Which of 9 crystals of three elements has an effective hole mass of 0.28 mₑ, to within 0.03 mₑ? To answer this, the effective hole mass is calculated candidate by candidate with PBEsol, using SIESTA 5.4.2. The crystal structures were taken from an earlier relaxation with HSE06.

Earlier calculations provide the band gap for every candidate, and these values are collected in the table below.

| candidate | structure | band gap (eV) |
|---|---|---|
| Ba4SO3 | Cmce | 2.01 |
| HfCu2Se3 | C2/m | 0.65 |
| MgZnSe2 | I-42d | 2.00 |
| YVO4 | I4_1/amd | 2.96 |
| Li3VTe4 | P-43m | 0.87 |
| ScInS2 | P6_3/mmc | 0.40 |
| VAg3Te4 | P-43m | 0.33 |
| Sr2MgSb2 | Cmc2_1 | 0.94 |
| GaCuTe2 | I-42d | 0.34 |

In earlier results for crystals of three elements, those with a larger band gap have mostly shown a larger effective hole mass too, and the selection of candidates relies on this. As the first candidate we take HfCu2Se3. Its effective hole mass comes out at 0.47 mₑ. To bring the value down toward the target, a crystal with a smaller band gap is chosen next: GaCuTe2, at 0.34 eV, which gives 0.11 mₑ. The straight line through the last two results hits the target near 0.49 eV in band gap. Of the crystals left, ScInS2 is nearest, with 0.40 eV. It comes out at 0.29 mₑ. Since the value falls inside the tolerance, the search ends here with this crystal as the one sought.